### Mn3AgN (P-4m2): setting the volume per atom by biaxial strain in the (001) plane

For Mn3AgN (P-4m2), the volume per atom depends on biaxial strain in the (001) plane. Which value gives 11.745 Å³, within 0.030 Å³? PBEsol calculations in VASP decide. Each run must use one of the listed settings. These are -2, -1, 0, +1 and +2 %.

The search begins at 0 %, with a result of 11.585 Å³. Here the result is too low. It is known that stretching a crystal usually gives it more volume. Following this, we try +2 %. It yields 11.925 Å³. The linear estimate from the last two runs is +0.9 %. Nearest to that is +1 %, which gives 11.754 Å³. That is close enough to 11.745 Å³. The search stops after three runs.

Below, the same runs are shown as a table, from first to last.

| strain (%) | volume per atom (Å³) |
|---|---|
| 0 | 11.585 |
| 2 | 11.925 |
| 1 | 11.754 |